Matching a required transverse speed of sound within crystals that contain oxygen

I am looking for a crystal among 12 crystals that contain oxygen whose transverse speed of sound is 3.0 km/s, give or take 0.1 km/s. Each candidate is calculated separately with PBEsol in VASP 6.6.1.

From earlier calculations I already have the volume per atom of every candidate. They are listed here.

```
candidate,structure,volume per atom (Å³)
MgAlGaO4,Imma,10.0
ScAl2Ag3O6,C2/m,11.8
KLaTi2O6,Fm-3m,11.7
RuBiO3,R3c,11.8
LaScO3,cubic perovskite,13.1
Ti2SnPbO6,I4mm,12.9
Ba2TaAsO6,Fm-3m,14.1
Sr2NbAlO6,P4/mmm,12.0
Sc2Ti2O7,Fd-3m,10.6
Ti3GeN4O2,P1,15.8
CaWO4,I4_1/a,12.8
Ba2Nb2O7,C2/m,20.0
```

Earlier results for crystals that contain oxygen show that those with a larger volume per atom mostly have a lower transverse speed of sound. This relation guides the choice among the candidates.

Starting with MgAlGaO4, I obtain a transverse speed of sound of 4.5 km/s. The value lies above the target, which points to a larger volume per atom. The next candidate is Ba2TaAsO6, with 14.1 Å³, and it yields 3.2 km/s. A linear estimate from the last two results points to a volume per atom near 14.7 Å³. The closest remaining crystal is Ti3GeN4O2, at 15.8 Å³, which gives 3.1 km/s. This crystal meets the criterion, so I stopped after three runs.